Finding the biaxial strain in the (0001) plane at which C (P6_3/mmc) reaches a target minimum direct gap

In this protocol the biaxial strain in the (0001) plane is varied until the minimum direct gap of C (P6_3/mmc), calculated with PBE in ABINIT 10.8.3, matches 5.09 eV within 0.02 eV. Within the present set of calculations, the setting can take only the values -0.8, 0, +0.8 and +1.6 %, and values in between are not accessible.

Starting at 0 %, we obtain 4.97 eV. Because the value is too low and the direction of the change is not yet known, a second calculation is carried out at -0.8 %, giving 5.09 eV. At -0.8 % the result of 5.09 eV satisfies the target of 5.09 eV, and no further runs are needed. In total, two runs were made.